Finding the biaxial strain in the (10-10) plane that gives Ba4PdO6 (R-3c) the wanted density

Our question is this: which biaxial strain in the (10-10) plane brings the density of Ba4PdO6 (R-3c) to 6.13 g/cm³, to within 0.01 g/cm³? To find out, we run calculations with MACE-MPA-0 in MACE. Only the settings 0, +0.8, +1.6 and +2.4 % can be used for the runs, so we have to pick from this list.

The first run, at 0 %, gives 6.26 g/cm³. The value so far is too high. Since stretching a crystal usually lowers its density, the next run uses +1.6 %, and it gives 6.13 g/cm³. Good, that lies within the tolerance of the target value. The search ends here.